Finding the share of Si replaced by Ge that gives Si (diamond) a target transverse speed of sound

This work finds, by PBEsol calculations with VASP, the share of Si replaced by Ge for which the transverse speed of sound of Si (diamond) equals 3.86 km/s to within 0.09 km/s. We considered exclusively the values 0, 37.5, 50, 87.5 and 100 %.

We start at 87.5 % and obtain 3.21 km/s. This is too low, and one run does not indicate the direction, so a second run at 100 % follows. It gives 3.03 km/s. Linear estimation from the last two points suggests about 42 %, so 37.5 % is run next, yielding 4.05 km/s. A straight line through the last two runs reaches the target near 49 %. The nearest available setting, 50 %, gives 3.82 km/s. This meets the target: at 50 %, the value is 3.82 km/s, after four runs.

The complete sequence of calculations is summarized in the following table, in order of execution.

| share replaced (%) | transverse speed of sound (km/s) |
|---|---|
| 87.5 | 3.21 |
| 100 | 3.03 |
| 37.5 | 4.05 |
| 50 | 3.82 |